The question here is at which biaxial strain in the (0001) plane the density of states near the Fermi level of TiAl (WC type) comes to 1.09 states/eV per atom, to within 0.01 states/eV per atom. Calculations with PBE in Elk 10.4.9 are used to find it. All structures had first been relaxed with PBEsol, and the calculations were then done on those structures. We are restricted here to a fixed set of settings, namely -3, -2, -1 and 0 %.

At 0 %, the first calculation yields 1.21 states/eV per atom.

Too high at the first, end-of-range setting. That leaves settings on one side only. The next, −2 %, gives 1.09 states/eV per atom. Since this falls within the tolerance, the search ends after two runs.